The effective electron mass of TiO2 (Pnma) as a function of strain along [010] under uniaxial stress

At which strain along [010] under uniaxial stress does TiO2 (Pnma) have an effective electron mass of 2.552 mₑ, within 0.010 mₑ? Calculations with HSE06 in the unnamed code provide the answer. We cannot choose the setting freely, because runs are possible only at -1.5, 0, +1.5 and +3 %.

A first calculation at 0 % yields 2.365 mₑ. That is too low, and a single run does not show which way to move, so a second run follows at +1.5 %. It gives 2.442 mₑ. From a straight line through the two latest points, the target should lie near +3.6 %. The closest setting available, +3 %, yields 2.549 mₑ. This result is close enough to the target of 2.552 mₑ, and the search stops after three runs.